Calculations with HSE06 in VASP are run on 13 crystals that contain oxygen, one after the other, until one has a band gap of 2.7 eV within 0.3 eV. The candidates and their known mean atomic mass are listed here.

| candidate | mean atomic mass (u) |
|---|---|
| SrO (NiAs type) | 51.81 |
| Mg2ZnO3 (P-3m1) | 27.00 |
| TaO2 (P4_2/mnm) | 70.98 |
| PbO (P4/nmm) | 111.60 |
| KTaO3 (cubic perovskite) | 53.61 |
| MnO (WC type) | 35.47 |
| MgO (rock salt) | 20.15 |
| Mg2SO (P-4m2) | 24.17 |
| La2O3 (P-62m) | 65.16 |
| GdO (zinc blende) | 86.62 |
| SiO2 (P6_322) | 20.03 |
| GdO (WC type) | 86.62 |
| H4CN2O (P-42_1m) | 7.51 |

Among crystals that contain oxygen, earlier results link a higher mean atomic mass to a smaller band gap in most cases. We use this to choose. First candidate: Mg2ZnO3. Result: 4.9 eV. The result exceeds the target. We move to KTaO3, with a higher mean atomic mass of 53.61 u, and get 3.5 eV. A straight line through the last two results puts the target at a mean atomic mass of about 68.82 u. Of those left, TaO2 is nearest, with 70.98 u. It gives 0.0 eV. To bring the value up, a crystal with a lower mean atomic mass is chosen. This is La2O3 (65.16 u), which gives 2.8 eV. That is within the tolerance, so this crystal is the one sought. The search took four runs.